At which strain along [100] under uniaxial stress does the band gap of SiS2 (I-42d) reach 3.378 eV, within 0.010 eV? r2SCAN calculations in the unnamed plane-wave code answer this. No setting other than -4.5, -3, -1.5 and 0 % can be run.

Starting point: −4.5 %, giving 3.300 eV.

The first run used an end setting of the range and its result was too low, so only settings on one side remain. The next is −1.5 %, which gives 3.456 eV.

A linear estimate based on the last two runs gives about −3.0 %. The closest setting available is −3 %, with 3.376 eV.

Done: −3 % gives 3.376 eV, within the tolerance.